**Candidates with a given density of states near the Fermi level from crystals that contain vanadium**

This section looks for a crystal among 10 crystals that contain vanadium whose density of states near the Fermi level is 0.715 states/eV per atom, within 0.020 states/eV per atom. Candidates are calculated one after another with AM05 in VASP.

Listed below is the volume per atom of the candidates, as found in earlier calculations.

```
candidate	structure	volume per atom (Å³)
NaVS2	P-3m1	17.703
V2In	I4/mmm	15.525
TaVC2	P4/mmm	9.971
VO2	rutile	9.703
TaVMoC2	R3m	11.201
NbVCN	P3m1	9.601
V2Sn	I4/mmm	15.339
TaVSiC	R3m	12.556
VCoSe4	Cmmm	18.568
VGeSnC	P3m1	17.811
```

Within crystals that contain vanadium, earlier results point to a higher density of states near the Fermi level for those with a larger volume per atom, in most cases. This serves as a guide in the search. For V2Sn, the first candidate, the result is 0.671 states/eV per atom. Too low. The search turns to V2In, whose volume per atom of 15.525 Å³ is larger, and finds 0.721 states/eV per atom. That makes it the crystal sought, and the search stops after two runs.